For BSb (zinc blende), we want a density of 2.9 g/cm³ (within 0.2 g/cm³) and ask which share of Sb replaced by P gives it. Calculations with PBE in VASP were used to find out. The runs were limited to 0, 25, 50, 75 and 100 %, so no other settings were available to us.

The first run, at 50 %, gives 4.9 g/cm³. This is higher than we want, and we need a second point to see which way to go. At 100 % we get 3.0 g/cm³. This meets the target of 2.9 g/cm³ within the tolerance, which ends the search.